# Finding the thickness of a film with (110) faces that gives W (bcc) the wanted density of states near the Fermi level

The goal is to find the thickness of a film with (110) faces at which the density of states near the Fermi level for W (bcc) comes to 0.58 states/eV per atom, within 0.01 states/eV per atom. I ran PBEsol calculations in Quantum ESPRESSO 7.5 at several settings. For reference, the setup only allows runs at 6.7, 11.2, 15.6 and 20.1 Å.

I started at 15.6 Å and got 0.61 states/eV per atom. That's too high, and from one run there's no telling which way to go, so the second run is at 6.7 Å. It gives 0.89 states/eV per atom. That went the wrong way, so the next setting is 20.1 Å, on the opposite side. It comes out at 0.58 states/eV per atom. Good enough, as it's inside the tolerance, and the search ends there.